Goal: a formation energy of −1.94 eV/atom, within 0.05 eV/atom, among 12 crystals that contain sulfur. One candidate per run, calculated with SevenNet-0+D3(BJ) in SevenNet 0.13.0.

The mean atomic mass is available for all candidates beforehand:

| candidate | structure | mean atomic mass (u) |
|---|---|---|
| Ga4Se3S | P3m1 | 68 |
| Cs2CdS2O6 | R-3m | 49 |
| GaInS2 | P-6m2 | 62 |
| NaNbS3 | R3c | 42 |
| Zn5Cd2Te6S | R3m | 96 |
| Ga2SeS | R3m | 63 |
| Zn5SeS4 | Imm2 | 53 |
| KLiTaNbS6 | R3 | 51 |
| Bi4Sb4Te3Se3S6 | Pm | 107 |
| Ti2Si2SN4O | Cm | 26 |
| ZrTi3S8 | Cm | 41 |
| Na2SO4 | Fddd | 20 |

Within crystals that contain sulfur, candidates with a higher mean atomic mass have mostly shown a higher formation energy in earlier results, which directs the selection. The search starts with Ti2Si2SN4O, whose formation energy comes out as −1.50 eV/atom. Next, with a lower mean atomic mass: Na2SO4 (20 u), giving −1.95 eV/atom. The search stops here, since this crystal matches −1.94 eV/atom.